## Finding the pressure at which ZrC (rock salt) reaches a target lattice parameter a

We want a lattice parameter a of 4.61 Å for ZrC (rock salt), within 0.01 Å. The setting to change is the pressure. All runs are PBE calculations in CP2K. We can only run the calculation at 0, 5, 10, 15 and 20 GPa. No other settings are available.

The first run, at 0 GPa, gives 4.70 Å. With the value too high, and knowing that pressure usually shortens the lattice parameters, we choose 5 GPa. This run gives 4.67 Å. The linear estimate from the last two runs is about 15.0 GPa. The closest setting we can use is 15 GPa. There the result is 4.61 Å. The result lies within the tolerance of the target value. We stop.